## Strain along [110] under uniaxial stress and the minimum direct gap of Sc2Hg3Sb4 (P-43m)

At which strain along [110] under uniaxial stress does the minimum direct gap of Sc2Hg3Sb4 (P-43m) reach 1.12 eV, within 0.01 eV? HSE06 calculations in VASP 6.6.1 answer this. The geometries were relaxed with r2SCAN prior to these calculations. The entries for this crystal cover 0, +1.2, +2.4 and +3.6 % and no other settings.

Starting at +2.4 %, the run gives 1.04 eV. The value is below the target. With one point the direction is unknown, so the next run is at +1.2 %, giving 1.08 eV. A straight line through the last two runs reaches the target at about 0.0 %. The nearest available setting, 0 %, gives 1.12 eV. The result lies within the tolerance, and the search stops here.